Screening crystals of space group P3m1 that contain oxygen for a target band gap

Target: a band gap of 3.160 eV, within 0.050 eV. Candidates: 8 crystals of space group P3m1 that contain oxygen. Method: WC in GPAW, one candidate per run. We used structures relaxed with PBEsol. The mean atomic mass is known for every candidate. It is listed below.

| candidate | mean atomic mass (u) |
|---|---|
| TiSnO | 60.9 |
| Ba2NiPtO6 | 62.4 |
| LaCeO3 | 65.4 |
| MgZn2O3 | 33.8 |
| MgCd3Sn4O8 | 60.3 |
| MgZn4Cd3O8 | 46.9 |
| Ga2CO | 41.9 |
| RbNaCO3 | 28.1 |

Earlier results for crystals of space group P3m1 that contain oxygen show that a higher mean atomic mass mostly goes with a smaller band gap. This guides the choice.

A first calculation, for LaCeO3, gives 0.000 eV.

Below the target, the search moves to a lower mean atomic mass and takes RbNaCO3 (28.1 u). This gives 3.133 eV.

The result is close enough to 3.160 eV, so this is the crystal looked for.